We wish to know the biaxial strain in the (001) plane at which the volume per atom of Cs2BrCl (P4mm) comes to 39.33 Å³, give or take 0.05 Å³. Calculations with PBE, carried out in GPAW 26.7.0, will settle the question. We are restricted to the settings -1.5, -1, -0.5 and 0 %, since runs are possible at these and at no others.

The opening run is made at 0 %, and it returns 39.63 Å³. Our value is too high at this stage. Since stretching a crystal usually gives it more volume, the next setting to try is -1 %, and it gives 38.99 Å³. A linear estimate from the last two runs puts the target at roughly -0.47 %. The nearest setting we can use is -0.5 %, and there the result is 39.31 Å³. That result is close enough to the target of 39.33 Å³, and the search ends after three runs.